# SrTiO3 (cubic perovskite): matching a target density by varying the strain along [001] under uniaxial stress

We searched for the strain along [001] under uniaxial stress that gave SrTiO3 (cubic perovskite) a density of 5.10 g/cm³, within 0.01 g/cm³. The calculations used optB88-vdW in SIESTA. Runs were possible only at -3, -2, -1 and 0 %.

We started at 0 %. The result was 5.02 g/cm³. The current value was too low. The next step followed from the fact that stretching a crystal usually lowers its density. We chose -1 %. It gave 5.04 g/cm³. Still short of the target, but in the right direction. We continued to -2 %, which gave 5.07 g/cm³. We drew a straight line through the last two results. It hit the target near -3.0 %. We ran the closest setting, -3 %, and got 5.10 g/cm³. This lay within the tolerance of the target, so we stopped.

The table below lists all runs in the order they were made.

| strain (%) | density (g/cm³) |
|---|---|
| 0 | 5.02 |
| -1 | 5.04 |
| -2 | 5.07 |
| -3 | 5.10 |